Using PET-OMat-S+D3(BJ) in UPET, we search for the biaxial strain in the (0001) plane at which the mean nearest-neighbour distance of MgZn2Cd3S6 (P3m1) equals 2.3943 Å within 0.0010 Å. The settings you can choose from are -2, -1, 0, +1 and +2 %, and nothing in between can be run.

The calculation at -1 % comes out at 2.4022 Å.

We move to -2 %, since the value so far is too high and stretching a crystal usually moves its atoms apart. This run gives 2.3946 Å. This lies within the tolerance of the target, so no further runs are needed.